The task is to identify, from 12 crystals of space group P4/mmm, a crystal whose formation energy equals -3.1745 eV/atom within 0.1000 eV/atom. I proceed candidate by candidate, calculating the formation energy with r2SCAN in VASP 6.6.1.

The following table summarises the mean nearest-neighbour distance of each candidate, taken from calculations carried out earlier.

\begin{tabular}{lr}
\hline
candidate & mean nearest-neighbour distance (Å) \\
\hline
Sr2VInO6 & 2.100 \\
AlCd7 & 3.083 \\
Ba2TaAlO6 & 2.134 \\
Ba2ZrTaO6 & 2.229 \\
Ti3Co2Cu & 2.574 \\
RbKH2 & 2.921 \\
Al4CuRu & 2.520 \\
Ti2TaAlRu4 & 2.662 \\
TaO2F & 1.957 \\
MnSi2 & 2.331 \\
Al2RhIr & 2.587 \\
Al3Cu2Pt & 2.594 \\
\hline
\end{tabular}

In earlier results for crystals of space group P4/mmm, the mean nearest-neighbour distance and the formation energy have mostly risen together, a larger mean nearest-neighbour distance going with a higher formation energy. I follow this trend in picking the next candidate.

I began with Ti3Co2Cu, for which the formation energy comes out as -0.2086 eV/atom.

This is too high, so I turned to a crystal with a smaller mean nearest-neighbour distance: TaO2F, whose mean nearest-neighbour distance is 1.957 Å. It gives -3.1398 eV/atom.

That matches the target of -3.1745 eV/atom, and the search among the crystals is complete.